Among 17 crystals that contain aluminium, the workflow seeks one with a minimum direct gap within 0.1 eV of 2.2 eV, calculating the minimum direct gap with PBE in FLEUR MaX-R8.1 for one candidate at a time.

Known mean atomic mass for all candidates:

```
candidate,structure,mean atomic mass (u)
YAl2InN4,P-42m,39.21
AlIn2P3,P3m1,58.26
Al3BN4,P3m1,18.47
GaAlSb2,R3m,85.06
Y6AlGaN8,C2/m,46.39
GaAlN2,R-3m,31.18
AlBiO3,R32,56.79
GaAlN2,P4/mmm,31.18
ScAl2GaN4,P3m1,28.08
Al2GaP3,P3m1,36.10
NbAlPb2O6,P4/mmm,63.03
AlInO3,I4/mcm,37.96
NbAlO4,P-4m2,30.65
Al4As3P,Amm2,45.46
Ba2NbAlO6,P4/mmm,49.05
ScAlN2,P3m1,24.99
AlCuO2,P6_3/mmc,30.63
```

Within crystals that contain aluminium, candidates with a higher mean atomic mass have mostly shown a smaller minimum direct gap in earlier results, which directs the selection.

The first candidate is ScAlN2, with a minimum direct gap of 3.2 eV. To lower the result, YAl2InN4 is tried, with a higher mean atomic mass of 39.21 u. It gives 1.8 eV. The last two results give a linear estimate of about 35.15 u for the mean atomic mass, so Al2GaP3, at 36.10 u, is next. It gives 2.0 eV. Next, with a lower mean atomic mass: GaAlN2 (P4/mmm) (31.18 u), giving 2.0 eV. Since the value is too low, the next candidate is ScAl2GaN4, whose mean atomic mass is lower (28.08 u). Result: 3.0 eV. Next, with a higher mean atomic mass: NbAlO4 (30.65 u), giving 2.2 eV. The crystal therefore meets the target 2.2 eV, which completes the search.